## Finding the thickness of a film with (110) faces that gives NbAlRu2 (P4/mmm) the wanted density of states near the Fermi level

The aim was to find the thickness of a film with (110) faces at which NbAlRu2 (P4/mmm) has a density of states near the Fermi level of 0.97 states/eV per atom, to within 0.03 states/eV per atom, using PBE calculations in Quantum ESPRESSO. The available runs are restricted to 4.4, 6.6, 8.8 and 11 Å, and intermediate settings were not computed.

A first calculation at 11 Å yields 0.45 states/eV per atom.

With the first run at an extreme setting giving too low a value, there was only one way to go, and 8.8 Å was run next, giving 0.57 states/eV per atom.

Since the value moved toward the target without reaching it, we went on to 6.6 Å, which yields 0.79 states/eV per atom.

The change was in the right direction but too small, and the next run, at 4.4 Å, goes further. It gives 0.99 states/eV per atom.

That is close enough to the target, 0.97 states/eV per atom, and the search stops here after four runs.